The aim is to find the pressure that gives SnC (P6_3mc) a minimum direct gap of 1.173 eV, to within 0.030 eV. We run calculations with PBEsol in GPAW 26.7.0 to find it. Only the following settings are possible for the runs: 0, 4, 8, 12 and 16 GPa.

At 0 GPa, the first run gives 0.891 eV. The search started at one end of the range, and the result was too low. That leaves only the settings on one side. I chose 8 GPa for the next run. The result was 1.177 eV. This is within the tolerance of the target, so the search ends.